Adjusting the share of La replaced by Li to reach a wanted mean nearest-neighbour distance in La3Si2 (P4/mbm)

Exercise: find the share of La replaced by Li for which the mean nearest-neighbour distance of La3Si2 (P4/mbm) equals 2.6942 Å to within 0.0200 Å. We use PBEsol, as implemented in VASP 6.6.1. The allowed settings are 0, 16.7, 50, 83.3 and 100 %, and no others.

Start with a run at 83.3 %. This gives 2.5947 Å.

The result is below the target. To learn which way the value moves, we run at 100 %. This gives 2.5143 Å.

A straight line through the last two runs reaches the target at about 63 %. The nearest available setting is 50 %. It gives 2.6971 Å.

This lies within the tolerance, so we are done.